# Gold-doped crystals: picking a crystal with the desired maximum gap near the Fermi level

Among 10 gold-doped crystals, I looked for one with a maximum gap near the Fermi level of 0.716 eV to within 0.060 eV, running PBEsol in the unnamed code on one candidate after the other.

Earlier calculations already provide the distance to the site's neighbours of all candidates:

```
candidate    crystal structure                      defect  mean distance to neighbours (Å)
ZnO                   wurtzite  Au-doped, cell of 36 atoms                           2.2361
BiFeO3                     R3c  Au-doped, cell of 40 atoms                           2.1899
SrCd2AsP                  P4mm  Au-doped, cell of 30 atoms                           3.0685
BeO                   P4_2/mnm  Au-doped, cell of 64 atoms                           2.0890
MgGeO3                     R-3  Au-doped, cell of 40 atoms                           2.2706
ZnSiO3                     R-3  Au-doped, cell of 40 atoms                           2.1407
ZnS                        R3m  Au-doped, cell of 30 atoms                           2.4274
Zn3Cd3TeSe5               P3m1  Au-doped, cell of 48 atoms                           2.5769
Cd2Si2As3P                  C2  Au-doped, cell of 32 atoms                           2.5101
Si3N4                     P31c  Au-doped, cell of 28 atoms                           2.0669
```

The choice follows a trend seen in earlier results for gold-doped crystals: those with a larger distance to the site's neighbours mostly have a smaller maximum gap near the Fermi level.

First up is Au-doped ZnSiO3. Its maximum gap near the Fermi level comes out at 1.786 eV. The result is above the target, so I moved to a crystal with a larger distance to the site's neighbours, namely Au-doped Cd2Si2As3P at 2.5101 Å. It gives 0.739 eV. That is within the tolerance, so this crystal is the one being looked for.